### Setting the ionisation energy of WS2 (P6_3/mmc) through the number of layers

We want to know at which number of layers the ionisation energy of WS2 (P6_3/mmc) comes to 5.552 eV, give or take 0.030 eV. The calculations were done with rev-vdW-DF2 in VASP. Keep in mind that we can run it at 1, 2, 3 and 5 layers, and at no other setting.

The first setting tried was 5 layers, and it gave 5.358 eV.

The first run was at one end of the available settings, and its result came out too low. That leaves only the settings on one side, so the next run used 2 layers, which gives 5.553 eV.

This result is close enough to 5.552 eV, so no further runs are needed. The search took two runs in total.